## Locating the thickness of a film with (110) faces at which Rb2Se (antifluorite) attains a given electron affinity

Using PBE in CP2K, we determined the thickness of a film with (110) faces required for the electron affinity of Rb2Se (antifluorite) to equal 1.739 eV within 0.010 eV. All calculations were carried out on structures relaxed beforehand with r2SCAN. Runs are available at 5.7, 11.5, 17.2 and 23 Å and at no other settings.

The first calculation, at 5.7 Å, gave 1.534 eV. An extreme setting was used for the first run, and its value fell short of the target. The remaining candidates therefore all lay to one side of it. Moving to 11.5 Å gave 1.742 eV. With this value inside the tolerance, the search was concluded.